The question here concerns Si5SnC6 (Cm): what biaxial strain in the (001) plane brings its density to 3.92 g/cm³, give or take 0.01 g/cm³? Calculations with GFN1-xTB, carried out in tblite, provide the answer. In answering it, we can draw only on calculations at -1.2, 0, +1.2 and +2.4 %, the settings at which runs are possible.

The search opens with a run at 0 %, and the result is 3.97 g/cm³.

The result up to this point is too high. It is known that stretching a crystal usually lowers its density, so the setting has to be shifted accordingly, and with +1.2 % the calculation gives 3.92 g/cm³. With this result inside the tolerance, the search stops, having taken two runs in total.